**Screening crystals that contain tellurium for a chosen effective hole mass**

In this exercise, the effective hole mass of 8 crystals that contain tellurium is calculated candidate by candidate with PBEsol in the unnamed plane-wave code, until one is found at 1.612 mₑ within 0.040 mₑ. The band gap of each candidate is known from earlier calculations and is listed in the following table.

| candidate | band gap (eV) |
|---|---|
| GaBiTeO6 (P312) | 2.22 |
| MgZnHgTe3 (C222) | 0.71 |
| Cd3TeSeS (Imm2) | 0.44 |
| MgCd4Te5 (R3m) | 0.86 |
| Cd4HgTe5 (Imm2) | 0.32 |
| ScCuTe2 (I-42d) | 0.95 |
| CeTeO (half-Heusler) | 0.76 |
| Al2CuAgTe4 (I-42m) | 0.59 |

The choice is guided by a tendency seen in earlier results for crystals that contain tellurium: a larger band gap mostly goes with a larger effective hole mass. We begin with MgZnHgTe3, for which the calculation gives 0.172 mₑ. As the result is too low, we proceed to ScCuTe2, whose band gap of 0.95 eV is larger. The calculation gives 1.604 mₑ. The result matches the target of 1.612 mₑ within the tolerance, so this is the crystal we were looking for.